Which of 8 crystals of space group R-3m has a band gap of 2.1 eV, within 0.1 eV? To answer this, the band gap is calculated candidate by candidate at the mBEEF level using VASP. All structures had been optimised with HSE06 before the present calculations.

The table below lists the previously known mean atomic mass of each candidate.

```
candidate  mean atomic mass (u)
YCuS2                     54.14
CuInS2                    60.62
ScCuS2                    43.16
YCuO2                     46.11
GaCuS2                    49.35
InAgO2                    63.67
GaAgO2                    52.40
AlCuS2                    38.66
```

Among crystals of space group R-3m, previous calculations show that a higher mean atomic mass generally accompanies a smaller band gap. The selection is informed by this correlation.

The first candidate, GaAgO2, gives a band gap of 1.0 eV. With the value too low, a lower mean atomic mass is sought, and AlCuS2 (38.66 u) is selected. It returns 2.1 eV. As this matches the target within the tolerance, the crystal sought has been found and the search terminates.